Which pressure gives Ni3Cu3Sn2 (R3m) a change in volume per atom of -1.7 % within 0.2 %? Runs with MACE-MPA-0 in MACE answer this. Only the settings 1.5, 3, 4.5 and 6 GPa are available for runs.

Run 1 at 4.5 GPa: -3.0 %. Too low, direction unknown from one run. Second run at 3 GPa gives -2.1 %. Still short of the target after a step the right way. At 1.5 GPa, further on, the result is -1.1 %. The available settings cannot reach -1.7 % within tolerance. It falls between the results for the neighbours 1.5 GPa and 3 GPa, of which 3 GPa is nearer at -2.1 %. Linear interpolation suggests a setting of about 2.4 GPa.